This search determined the biaxial strain in the (110) plane at which the mean nearest-neighbour distance of Ge (diamond) equalled 2.4297 Å within 0.0010 Å, using OFR2 in VASP 6.6.1. Calculations could be carried out only at -1.5, -1, -0.5 and 0 %.

A first calculation at 0 % yielded 2.4473 Å. It was known that stretching a crystal usually moves its atoms apart. As the value was too high, -0.5 % was chosen next, and it gave 2.4387 Å. The straight line through the two most recent results crossed the target near -1.02 %. At -1 %, the nearest available setting, the result was 2.4301 Å. This was within the tolerance, and the search ended.